Among 12 crystals that contain palladium, one with a density of 10.52 g/cm³ is sought. The tolerance is 0.30 g/cm³. Candidates are calculated one after the other with EAM in LAMMPS.

The mean atomic mass needs no calculation here. The known values are listed below.

| candidate | mean atomic mass (u) |
|---|---|
| Cu2AgPd (P4/mmm) | 85.35 |
| TiPd (CsCl type) | 77.14 |
| AuPd (I4/mmm) | 151.69 |
| Fe2Ni2Pd3Pt (Amm2) | 92.93 |
| TiFePd6 (P4/mmm) | 92.78 |
| Fe2Co6Ni6PdPt (I4mm) | 69.93 |
| Au2PdPt (P-6m2) | 173.86 |
| PdPt3 (Cu3Au type) | 172.91 |
| NiPd (P3m1) | 82.56 |
| Fe2PdPt (C2/m) | 103.30 |
| Pd2Pt (Cmcm) | 135.97 |
| CoNi3Pd2 (C2) | 74.64 |

Among crystals that contain palladium, a higher mean atomic mass mostly goes with a higher density. Earlier results show this. The choice of candidate follows from it.

The search starts with Pd2Pt. The result is 15.41 g/cm³.

The result is too high. Next comes Cu2AgPd, with a lower mean atomic mass of 85.35 u. Its value is 10.04 g/cm³.

Linear estimate: the target lies at a mean atomic mass of about 89.87 u. Among those left, TiFePd6 is closest, with 92.78 u. It gives 10.38 g/cm³.

With 10.38 g/cm³, TiFePd6 is close enough to 10.52 g/cm³. The search ends here.